Here the question is at what share of S replaced by Se the lattice parameter c of W3MoTe2S6 (Pm) comes to 12.8338 Å within 0.0100 Å, and it is answered by PBE+D3(BJ) calculations run in VASP 6.6.1. At 0, 16.7, 50, 83.3 and 100 %, and at no other setting, runs could be performed.

A value of 13.1310 Å is obtained in the first run, at 100 %.

At the outermost setting the value already exceeded the target, which leaves settings on one side only. Of these, 50 % is run next, with a result of 12.9068 Å.

Moving in the same direction but further, to 16.7 %, yields 12.8958 Å.

Still short of the target, the search continues further on at 0 %, where the result is 12.8329 Å.

That is close enough to 12.8338 Å, and the search concludes after four runs.